**Biaxial strain in the (0001) plane required for a target volume per atom in Nb5MoN6 (P-6m2)**

This memo describes a search for the biaxial strain in the (0001) plane at which Nb5MoN6 (P-6m2) has a volume per atom of 9.77 Å³, within 0.02 Å³. Each run is a calculation with LDA in VASP. Only the settings -3, -2, -1 and 0 % can be used for the calculations.

The search begins at 0 %. The result is 10.18 Å³. The value so far is too high. Since stretching a crystal usually gives it more volume, the next run moves to -1 %, which gives 10.04 Å³. Drawing a straight line through the last two results gives about -2.9 % for the target. The closest setting that can be run is -3 %. It gives 9.76 Å³. That is within the accepted range of the target, so the search finishes here.